At what biaxial strain in the (0001) plane does the density of Hf2Be2AlSb (P-6m2) reach 9.154 g/cm³, within 0.020 g/cm³? We answer this with LDA calculations in VASP 6.6.1. Only a fixed set of settings can be run: -1.6, -0.8, 0, +0.8 and +1.6 %.

We start at 0 %. The result is 9.218 g/cm³. The last value was too high. Since stretching a crystal usually lowers its density, the right move is toward +0.8 %. The result there is 9.144 g/cm³. The search ends here, after two runs, since this result meets the target within the tolerance. If we interpolate between the runs, the value hits exactly 9.154 g/cm³ at about +0.692 %.